We search 12 crystals that contain beryllium for a volume per atom of 23.85 Å³, within 0.70 Å³. Each candidate is calculated in turn with PET-OMAD-S in UPET 0.3.1.

The mean atomic mass of each candidate is already known. The table lists it.

```
candidate	mean atomic mass (u)
ZnBeCdTe3 (Cc)	94.93
Zn3Be3Se2S4 (Cm)	42.45
BeCd2Te2S (I-4m2)	86.85
HfBe5 (P6/mmm)	37.26
Be4SeS3 (P-43m)	26.40
Be2B (antifluorite)	9.61
BeHg4Te4Se (R3m)	140.07
ZnBeCdTe3 (P3m1)	94.93
BeCdSeS (P3m1)	58.11
Be3Sn (P-6m2)	36.44
BeCd2Se3 (I-4m2)	78.46
MgBe9Ga2 (P-62m)	20.41
```

Among crystals that contain beryllium, earlier results link a higher mean atomic mass to a larger volume per atom in most cases. This guides the search.

The search begins with Be4SeS3, which gives a volume per atom of 14.82 Å³. The result is too low. We turn to a higher mean atomic mass and choose BeCdSeS (58.11 u). It yields 20.62 Å³. A straight line through the last two results puts the target at a mean atomic mass of about 75.77 u. Of the crystals left, BeCd2Se3 comes nearest, with 78.46 u. It gives 23.95 Å³. This is the crystal that was sought.